For TaNbP2 (C2), the share of P replaced by N is varied until the calculated maximum zone-centre vibration frequency equals 514.0 cm⁻¹ within 5.0 cm⁻¹. All runs use PET-OMat-S in UPET. Calculations are available only at the settings 33.3, 66.7, 83.3 and 100 %.

The first run, at 100 %, gives 572.4 cm⁻¹.
First run: extreme setting, value too high. Only the settings on one side remain, so 83.3 % comes next. Result: 554.5 cm⁻¹.
A straight line fitted to the previous two runs crosses the target at about 46 %. The next calculation uses the closest available setting, 33.3 %, and yields 464.4 cm⁻¹.
A linear estimate from the last two results places the target near 61 %. The closest setting that can be used is 66.7 %, and it yields 511.6 cm⁻¹.
This is close enough to the target of 514.0 cm⁻¹, and the search stops.

The complete sequence of runs is shown in the table that follows, from first to last.

| share replaced (%) | max. vibration at Γ (cm⁻¹) |
|---|---|
| 100 | 572.4 |
| 83.3 | 554.5 |
| 33.3 | 464.4 |
| 66.7 | 511.6 |